### Which of the crystals of three elements has the wanted shear modulus

Among 12 crystals of three elements, we looked for one with a shear modulus of 66.88 GPa, allowing 5.00 GPa, and evaluated the candidates one by one with PET-OMAD-S in UPET 0.3.1. For each candidate the mean nearest-neighbour distance is already known from earlier calculations:

```
candidate	structure	mean nearest-neighbour distance (Å)
YScN2	P2/m	2.311
LiCu2Ge	Heusler	2.513
SrCo2Si2	I4/mmm	2.426
RbKH2	R-3m	2.870
GaAl3N4	Pm	1.897
Ga4In3Sb7	R3m	2.692
SiGe9Sn2	Cm	2.467
In2Pt8Sb	P4/mmm	2.754
LiNbS2	P6_3/mmc	2.490
Li4HI3	Pm-3m	2.857
BaMg2Sb2	P-3m1	3.004
TaNbB2	Amm2	2.137
```

Earlier results for crystals of three elements show that those with a larger mean nearest-neighbour distance mostly have a lower shear modulus, which guides the choice among these candidates.

Starting with Li4HI3, we obtain 14.60 GPa.

As this falls short of the target, we moved to LiCu2Ge, a crystal with a smaller mean nearest-neighbour distance (2.513 Å), which gives 37.24 GPa.

A linear estimate from the last two results points to a mean nearest-neighbour distance of about 2.063 Å. Among those left, TaNbB2 (2.137 Å) is closest, with a result of 183.46 GPa.

Joining the last two results by a straight line suggests a mean nearest-neighbour distance of roughly 2.437 Å. The closest remaining candidate is SrCo2Si2, at 2.426 Å, which yields 69.50 GPa.

The result falls within the tolerance, so this is the crystal the search was looking for.